**Target effective electron mass: a search over crystals of three elements**

Which of 16 crystals of three elements has an effective electron mass of 0.63 mₑ, within 0.04 mₑ? We compute the effective electron mass one candidate at a time with PBEsol in Quantum ESPRESSO. Relaxation of the structures was done earlier with PBE. The band gap of each candidate is known from earlier calculations and listed below.

```
candidate	structure	band gap (eV)
WPb2O5	Pnma	1.679
YAlN2	R-3m	0.626
CaCN2	R-3m	3.445
Al5GaN6	R3	3.515
Mg4HfN4	P-43m	2.240
LiInTe2	I4/mcm	0.396
Al3AsP2	P3m1	1.252
Ga3As2P	P3m1	0.452
B4P3N	P-43m	0.480
RuOsAs4	P2/m	0.423
CsReS4	I4_1/amd	1.140
Hf3Si3N8	P-6	2.188
MgCO3	R-3c	4.918
AlGa2As3	Imm2	0.601
TiSiC2	P3m1	1.073
Pb2SeS	Fd-3m	0.353
```

Following earlier results for crystals of three elements, in which a larger band gap mostly came with a larger effective electron mass, the choice is made accordingly. Starting with Pb2SeS, the effective electron mass comes out as 0.13 mₑ. Too low. Next is Mg4HfN4, with the larger band gap of 2.240 eV, giving 0.34 mₑ. By a straight line through the last two results, the target lies at a band gap of about 4.846 eV. The closest remaining crystal, MgCO3 (4.918 eV), gives 1.14 mₑ. A straight line through the last two results puts the target at a band gap of about 3.211 eV. Closest among those left is CaCN2 (3.445 eV), which gives 0.61 mₑ. That matches 0.63 mₑ within tolerance, and this crystal is the one looked for, found after four runs.